At which biaxial strain in the (100) plane does SiO2 (C222_1) reach a minimum direct gap of 5.335 eV, within 0.010 eV? This is answered with PBE calculations in VASP 6.6.1. Only the settings 0, +1, +2 and +3 % are available for calculation.

Starting at 0 %, the result is 5.541 eV. A value that is too high at the end of the range leaves only one direction open. This was the case for the first run. The next run used +2 %. The calculation gave 5.410 eV. The last two runs, joined by a straight line, point to about +3.1 %. The closest available setting, +3 %, gives 5.339 eV. The deviation from 5.335 eV is within the tolerance. In total, the search took three runs.